Target: a density of 11.963 g/cm³ for Hf5CuSn3 (P6_3/mcm), within 0.020 g/cm³. The setting varied is strain along [0001] under uniaxial stress, and the density is calculated with PET-MAD-S 1.6 using UPET. Runs are available only at -2.4, -1.2, 0, +1.2 and +2.4 %.

Run 1 was made at −2.4 % and gave 12.136 g/cm³. Current result: too high. It is known that stretching a crystal usually lowers its density. That points to 0 %, which gives 11.950 g/cm³. Since this is within tolerance, the search ends after two runs.